**The volume per atom of Ti (hcp) as a function of the strain along [1-100] under uniaxial stress**

We seek the strain along [1-100] under uniaxial stress at which Ti (hcp) has a volume per atom of 17.26 Å³. A deviation of 0.01 Å³ is accepted. The volume per atom is calculated with PBE, using VASP. The choice of setting is limited. A run can be made at -1.5, -1, -0.5 and 0 % only.

At 0 %, the starting point, the value is 17.30 Å³. The current value is too high. We recall that stretching a crystal usually gives it more volume. This points to -0.5 % as the next setting, and the calculation gives 17.26 Å³. The result is close enough to 17.26 Å³. The search is complete after two runs.